**NbRuN2 (P-6): volume per atom against pressure**

NbRuN2 (P-6): vary pressure until the volume per atom is 11.108 Å³ (tolerance 0.010 Å³). Calculated with PET-OMat-S using UPET 0.3.1. Runs are available only at 0, 1.5, 3, 4.5 and 6 GPa.

Run 1, at 4.5 GPa: 11.051 Å³.

Value so far is too low. Since pressure lowers the volume per atom, the next setting is 3 GPa, which gives 11.103 Å³.

The result is close enough to 11.108 Å³. Search ends.